**Search among crystals that contain zinc for a given minimum direct gap**

Goal: find one of 13 crystals that contain zinc with a minimum direct gap of 1.47 eV, within 0.10 eV. Candidates are calculated one by one with LAK in VASP 6.6.1. Structure relaxation was done with r2SCAN prior to the calculations listed here. Candidates and their known mean atomic mass:

```
candidate,structure,mean atomic mass (u)
Zn5CdO6,P3m1,45
ZnCd5Se5S,Cm,88
Zn4CdO5,I-4m2,45
MgZn2O3,P3m1,34
Zn2CdWO6,Imm2,52
Zn2Cd3HgS6,Cm,72
Zn2Cd3HgTe6,Cm,120
Zn2CdHgTe2Se2,Cmm2,107
HgZnTe2,R3m,130
ZnGeP2,I-42d,50
Zn2Cd3HgSe6,Cm,95
MgZnS2,I-42d,38
ZnAl2SiN4,Pm,25
```

Earlier results for crystals that contain zinc show that those with a higher mean atomic mass mostly have a smaller minimum direct gap. This guides the choice.

The first candidate is ZnGeP2. Its minimum direct gap comes out as 2.01 eV.

This is too high. So a crystal with a higher mean atomic mass is next: Zn2Cd3HgS6, with 72 u. It gives 1.69 eV.

By a straight line through the last two points, the target lies at a mean atomic mass near 87 u. We pick ZnCd5Se5S, with 88 u. It gives 1.50 eV.

This is the crystal the search looked for.